## Selecting a crystal from crystals that contain nitrogen by its minimum direct gap

Which of 12 crystals that contain nitrogen has a minimum direct gap of 3.065 eV, within 0.100 eV? I calculate the minimum direct gap with MS2 in GPAW 26.7.0, one candidate at a time. The crystal structures used here had been relaxed beforehand with r2SCAN. The table below lists the mean atomic mass of each candidate, which is already known.

| candidate | mean atomic mass (u) |
|---|---|
| YSc2InN4 (Cmmm) | 44 |
| AlGa2BN4 (Pm) | 29 |
| Al2GaN3 (P4/nmm) | 28 |
| AlGa4InN6 (P3m1) | 42 |
| Sc2AlIn3N6 (Amm2) | 45 |
| B2AsN (Pmn2_1) | 28 |
| TiPbN2 (P4/nmm) | 71 |
| YScN2 (P4/mmm) | 40 |
| NaGeNO (R3m) | 31 |
| ScAlBN3 (P3m1) | 21 |
| AlB2PN2 (P3m1) | 18 |
| AlN (P4_2/mnm) | 20 |

For crystals that contain nitrogen, earlier results link a higher mean atomic mass to a lower value of minimum direct gap in most cases. I pick candidates with this in mind.

The first candidate is YSc2InN4, with a minimum direct gap of 1.108 eV. Below the target. A crystal with a lower mean atomic mass comes next, ScAlBN3 with 21 u, giving 3.018 eV. The result lies within the tolerance, so this crystal is the one sought.